# Search of crystals of two elements for a given effective electron mass

Among 11 crystals of two elements, one with an effective electron mass of 0.285 mₑ, within 0.010 mₑ, is sought. Candidates are calculated one at a time with PBEsol in Quantum ESPRESSO. Values of minimum direct gap for the candidates, taken from earlier calculations:

```
candidate    structure  minimum direct gap (eV)
BeS        zinc blende                      5.5
Si11Ge3           Imm2                      0.4
Si2Ge             P3m1                      1.2
CsI          rock salt                      3.9
ZnF2            rutile                      3.4
Na2Se3          Cmc2_1                      0.7
SiO2          P6_3/mmc                      5.5
TiO2          P4_2/nmc                      2.5
RbH          rock salt                      2.7
SiSe2           P6_222                      0.9
GeC5              P3m1                      2.5
```

The choice is guided by earlier results for crystals of two elements: where the minimum direct gap is larger, the effective electron mass is mostly larger as well. The search starts with Na2Se3, whose effective electron mass comes out as 0.309 mₑ. To bring the value down, Si11Ge3 with a smaller minimum direct gap (0.4 eV) is calculated next: 0.282 mₑ. The value falls inside the tolerance, so the search stops with this crystal.